At which strain along [110] under uniaxial stress does the minimum direct gap of AlN (rock salt) reach 7.411 eV, within 0.006 eV? Calculations with HSE06 in VASP 6.6.1 answer this. Calculations are available only at the following settings: -3, -2, -1 and 0 %.

We start at 0 % and obtain 7.365 eV. Starting at an extreme setting gave a value below the target. The remaining candidates therefore all lie on one side, and -2 % is tried next. The result is 7.456 eV. Drawing a straight line through the last two results puts the target near -1.0 %. At the nearest setting, -1 %, the result is 7.415 eV. The result is close enough to the target of 7.411 eV, and the search stops here.